This section searches for the pressure at which K2TiMoO6 (P4/mmm) has a lattice parameter a of 3.888 Å, within 0.005 Å. The runs use PBEsol in Quantum ESPRESSO 7.5. The data set covers 0, 5, 10, 15 and 20 GPa and no intermediate settings.

Starting at 15 GPa gives a value of 3.806 Å. The value so far is too low. Since pressure usually shortens the lattice parameters, the next run uses 5 GPa, which gives 3.859 Å. By a linear estimate from the last two runs, the target lies at about -0.5 GPa. Running at 0 GPa, the nearest available setting, gives 3.891 Å. This is within the tolerance, so the search ends here.